The task is to find, among 11 crystals that contain phosphorus, a crystal with a transverse speed of sound of 2.811 km/s give or take 0.050 km/s. We work through the candidates one by one, using PBE+D3(BJ) in CP2K. Here are the values of mean nearest-neighbour distance for the candidates, known from earlier calculations.

```
candidate        structure  mean nearest-neighbour distance (Å)
GaP            zinc blende                                 2.36
Sn4AsP3              Pm-3m                                 2.81
AlGaInP3              Imm2                                 2.40
In3SbP2               Imm2                                 2.60
Al3Ga3Sb3As2P         P31m                                 2.48
Ga4SbPN2             I-42m                                 2.17
Al4As3P              P-43m                                 2.41
Al4SbP3              P-43m                                 2.41
In4SbP3              I-42m                                 2.60
Ga4As3P              P-43m                                 2.42
GaInSbP               Pmm2                                 2.53
```

For crystals that contain phosphorus, earlier results point to an opposite trend: a larger mean nearest-neighbour distance mostly means a lower transverse speed of sound. That trend guides our choice.

Starting with Al4As3P, we find a transverse speed of sound of 3.567 km/s. The result is above the target. We therefore move to a larger mean nearest-neighbour distance and try In3SbP2 (2.60 Å), which gives 2.273 km/s. A linear estimate from the last two results suggests a mean nearest-neighbour distance of roughly 2.52 Å. GaInSbP, with 2.53 Å, is the nearest candidate left, and its result is 2.392 km/s. Too low. The next candidate should have a smaller mean nearest-neighbour distance, so we pick Ga4As3P, with 2.42 Å, and get 3.043 km/s. Drawing a straight line through the last two results, we expect the target near a mean nearest-neighbour distance of 2.46 Å. The closest remaining candidate is Al3Ga3Sb3As2P, at 2.48 Å, which gives 2.804 km/s. That makes this crystal the one we wanted, and the search is done.